Matching a wanted volume per atom within crystals of four elements

Among 12 crystals of four elements, the workflow searches for one with a volume per atom of 26.0 Å³ within 0.6 Å³. The volume per atom is obtained from SevenNet-l3i5 calculations in SevenNet, one candidate at a time. The search is guided by the mean atomic mass, which is known for each candidate and listed here.

| candidate | structure | mean atomic mass (u) |
|---|---|---|
| TiNbV2O8 | P2/m | 30.89 |
| GaBAsN | P3m1 | 42.37 |
| ZrTi2V2N5 | Immm | 35.89 |
| HfTi2SiO8 | P2/m | 35.86 |
| ScTaPb2O6 | P4/mmm | 73.63 |
| BaZrAg2Te4 | Cmm2 | 119.34 |
| Ni6Pd2Si3Ge | Pm | 60.16 |
| GaTlAsP | R3m | 95.00 |
| Ti2TaMoSi4 | Pmm2 | 60.62 |
| TiMo2SiC4 | P3m1 | 39.49 |
| Al3GaSb2P2 | R3m | 57.02 |
| AlInCu3O6 | R3m | 38.95 |

The choice of candidates is guided by earlier results for crystals of four elements: there, a higher mean atomic mass mostly comes with a larger volume per atom. The first candidate is Ti2TaMoSi4, with a calculated volume per atom of 15.2 Å³. To bring the value up, the next candidate should have a higher mean atomic mass. The choice is GaTlAsP, at 95.00 u, which gives 26.0 Å³. The search is complete after two runs, because this crystal matches the target within the tolerance.